The task is to find, among 14 crystals of space group P3m1 that contain sulfur, a crystal with a band gap of 1.19 eV within 0.06 eV. We calculate one candidate after another with PBE+D3(BJ), using SIESTA. Each candidate's volume per atom is known from earlier calculations. The values are as follows.

| candidate | volume per atom (Å³) |
|---|---|
| ZnHgS2 | 22.80 |
| Zn5CdS6 | 20.11 |
| Cd2HgSeS2 | 26.74 |
| Zn2Cd2SeS3 | 22.73 |
| CdHgS2 | 25.96 |
| Cd2TeS | 29.23 |
| Cd7HgTe2S6 | 27.01 |
| In2CS | 21.24 |
| Ga2CS | 16.24 |
| In4TeSe2S | 30.20 |
| Al2SeS | 23.11 |
| Ga4TeSe2S | 25.39 |
| Al2CS | 15.40 |
| Al4Se3S | 24.08 |

Earlier results for crystals of space group P3m1 that contain sulfur show that those with a larger volume per atom mostly have a smaller band gap. I use this to guide the choice.

The search opens with Al2CS, which gives 1.61 eV. With the result above the target, we turn to a larger volume per atom. The candidate Zn5CdS6 has a volume per atom of 20.11 Å³ and gives 1.87 eV. For Zn5CdS6, the result departs from the target, which the rule of thumb does not predict. Other factors besides the volume per atom play a role, so we continue. Because the result is too high, we move to a larger volume per atom and choose Al4Se3S (24.08 Å³). Its result is 1.16 eV. The search stops here, after three runs, because this crystal meets the target closely enough.